### Search for a target shear modulus among crystals that contain zinc

Target: a shear modulus of 28.67 GPa (tolerance 1.00 GPa) among 10 crystals that contain zinc. I run SevenNet-0 in SevenNet 0.13.0 on one candidate after another. Table of formation energy for the candidates, taken from earlier calculations:

| candidate | formation energy (eV/atom) |
|---|---|
| ZnAg2PbS4 (I-42m) | -0.2609 |
| YZnGaO4 (R3m) | -2.3662 |
| Mg2ZnCuO4 (P-6m2) | -1.8052 |
| Li4MgZnSiGeO8 (Pm) | -2.2673 |
| ZnSnO3 (R3c) | -1.5602 |
| CaZn6CdS8 (P-42m) | -0.8894 |
| HfZn4SiO8 (I-4) | -2.1002 |
| MgZnSe2 (Cm) | -0.9745 |
| Zn4Cd3O7 (Imm2) | -1.2639 |
| ZnCdSnO4 (Pmma) | -1.4483 |

I go by a trend from earlier results for crystals that contain zinc: the ones with a higher formation energy mostly have a lower shear modulus.

Run 1 is ZnSnO3, giving 65.00 GPa.

That is above the target. I move to a higher formation energy and take ZnAg2PbS4 (-0.2609 eV/atom), which gives 6.95 GPa.

A straight line through the last two results puts the target at a formation energy of about -0.7470 eV/atom. Of the candidates left, CaZn6CdS8 is nearest (-0.8894 eV/atom), and it gives 20.87 GPa.

Linear estimate: a formation energy of about -1.2416 eV/atom. Among the remaining crystals Zn4Cd3O7 comes closest at -1.2639 eV/atom. It gives 28.95 GPa.

That is the one. I stop here.